In this example, the question is at which pressure the lattice parameter b of Al4Ni (C2/m) reaches 2.7018 Å, within 0.0020 Å. To answer it, we run calculations with EAM in LAMMPS. In this tutorial, the only settings we can run are 0, 5, 10 and 15 GPa.

To begin, a run at 15 GPa yields 2.6982 Å. So far the value is too low. Since pressure usually shortens the lattice parameters, the next setting should lie on the side this points to, so we try 5 GPa. It gives 2.7265 Å. Now the target is bracketed by the runs at 5 GPa and 15 GPa. We choose 10 GPa, which lies in between, and get 2.7029 Å. Since this lies within the tolerance, no further runs are needed. An interpolation between the runs suggests that exactly 2.7018 Å lies at about 11.17 GPa.